Setting the in-plane stress of K2CdSe2O6 (R-3m) by biaxial strain in the (0001) plane

At what biaxial strain in the (0001) plane does the in-plane stress of K2CdSe2O6 (R-3m) reach 0.6 GPa, within 0.1 GPa? Calculations with PET-OMat-S in UPET 0.3.1 answer this. Only -1, -0.5, +0.5 and +1 % are open to calculation.

Start at -0.5 %. This gives -0.6 GPa.

So far the result is too low. We know that more stretching needs more tensile stress. That points to +0.5 %, which gives 0.6 GPa. The target is 0.6 GPa, and this result lies within the tolerance. We stop here.